Problem: for B2PN (Cm), which strain along [010] under uniaxial stress brings the Poisson's ratio to 0.2473 within 0.0020? Each trial is a PBE+D3(BJ) calculation in Quantum ESPRESSO. The search is restricted to -1.5, -0.75, 0, +0.75 and +1.5 %, since no other settings can be run.

We begin at 0 % and obtain 0.2565.

This is too high, and one run cannot show which way to go, so a second run is made at +1.5 %. It gives 0.2418.

By a straight line through the last two runs, the target lies at about +0.94 %. Running +0.75 %, the closest available, yields 0.2486.

Close enough to 0.2473, within the tolerance. Done.